We sought, among 10 crystals that contain gallium, a crystal with a formation energy of -0.4157 eV/atom to within 0.0500 eV/atom. Candidates were calculated one after another with PBEsol using VASP 6.6.1. For all candidates, the mean atomic mass is known in advance, as listed below.

```
candidate   structure  mean atomic mass (u)
AlGa3Bi3P        Pmm2                   112
Ga2Cu2SeS3         Pc                    55
AlGa4InSb6       P3m1                    96
Ga2Pt9Sn        P-3m1                   168
MnGa4Ir3        Im-3m                   114
Sc2GaInS6          Cm                    47
Ga2InBAs4          Pm                    71
GaCuW2O8         C2/c                    52
AlGaIn2P4         I-4                    56
Zr3Hf2Ga        P-6m2                   117
```

The choice of candidates was guided by earlier results for crystals that contain gallium, in which a higher mean atomic mass mostly goes with a higher formation energy.

We began with GaCuW2O8, for which the formation energy is -1.9127 eV/atom. As the result falls short of the target, we turned to a crystal with a higher mean atomic mass, namely Ga2Pt9Sn (168 u), which yields -0.4372 eV/atom. The result lies within the tolerance, and this crystal is therefore the one sought.